Task: pick out, from 9 crystals that contain titanium, one with a mean nearest-neighbour distance of 1.688 Å (within 0.020 Å). The mean nearest-neighbour distance comes from PBE runs in GPAW 26.7.0, one crystal per run. The table below gives the known mean atomic mass of each candidate.

\begin{tabular}{lrr}
\hline
candidate & structure & mean atomic mass (u) \\
\hline
Ti2Ge3SnO9 & P4/mmm & 38.4 \\
HfTiSi4 & F222 & 56.4 \\
Ti2N & rutile & 36.6 \\
TiNb3Al2C2 & P-3m1 & 50.6 \\
TiNbSiC & P4/mmm & 45.2 \\
TiAl4W & Amm2 & 56.6 \\
Ti4AlMo2Sn & R-3m & 66.1 \\
ZrTi2Si3O12 & P1 & 25.7 \\
TiGeO3 & cubic perovskite & 33.7 \\
\hline
\end{tabular}

In crystals that contain titanium, mean atomic mass and mean nearest-neighbour distance mostly move together. Those with a higher mean atomic mass tend to have a larger mean nearest-neighbour distance. We choose with this in mind.

HfTiSi4 comes first. Its mean nearest-neighbour distance is 2.601 Å. A lower mean atomic mass should bring the value down. So we try ZrTi2Si3O12, at 25.7 u. The result is 1.696 Å. The search ends here. This crystal is the one.